### Finding the strain along [1-100] under uniaxial stress that gives SiC (wurtzite) a set volume per atom

At which strain along [1-100] under uniaxial stress does SiC (wurtzite) reach a volume per atom of 10.047 Å³, within 0.010 Å³? PET-MAD-S 1.6+D3(BJ) calculations in UPET 0.3.1 answer this. Runs can be made at -3, -2, -1 and 0 % only.

A first run at 0 % yields 10.259 Å³. The current value is too high. As stretching a crystal usually gives it more volume, −1 % is the setting to try next. It gives 10.190 Å³.

A straight line through the last two runs reaches the target near −3.1 %. The nearest available setting, −3 %, gives 10.049 Å³. This matches 10.047 Å³ within the tolerance. The search ends after three runs.